PBEsol calculations with VASP locate the biaxial strain in the (001) plane giving BeO (P4_2/mnm) a density of 2.944 g/cm³ (tolerance 0.004 g/cm³). Calculations are available only at -1, -0.5, 0, +0.5 and +1 %.

Starting at 0 % gives 2.901 g/cm³. The current value is too low, and stretching a crystal usually lowers its density. The search therefore moves to -1 %, with 2.944 g/cm³. With this result within tolerance, the search for 2.944 g/cm³ ends.